The search looks for the strain along [0001] under uniaxial stress that brings the density of GaInSbP (R3m) to 5.17 g/cm³ within 0.01 g/cm³, using PET-MAD-S 1.6 calculations in UPET 0.3.1. Runs are possible only at -1.6, -0.8, 0, +0.8 and +1.6 %.

At −1.6 %, the first calculation gives 5.20 g/cm³. The value is too high, and stretching a crystal usually lowers its density. The next setting is therefore −0.8 %, with a result of 5.18 g/cm³. With this result inside the tolerance, the search for 5.17 g/cm³ is complete.